## Target Poisson's ratio for Zn2SeS (P-4m2) and the biaxial strain in the (001) plane that yields it

The Poisson's ratio of Zn2SeS (P-4m2) depends on the biaxial strain in the (001) plane. Which biaxial strain in the (001) plane gives 0.3239, within 0.0010? PBEsol calculations in Quantum ESPRESSO 7.5 are used to find out. Runs are available only at -3, -2, -1 and 0 %.

First run: 0 %, giving 0.3109. Since the first value was too low and came from an end setting, the search can only move one way. It moves to -1 %, which gives 0.3172.

A linear estimate from the last two runs puts the target at about -2.1 %. The next run is at -2 %, the nearest setting. Result: 0.3241. 0.3241 at -2 % is close enough to 0.3239. The search ends after three runs.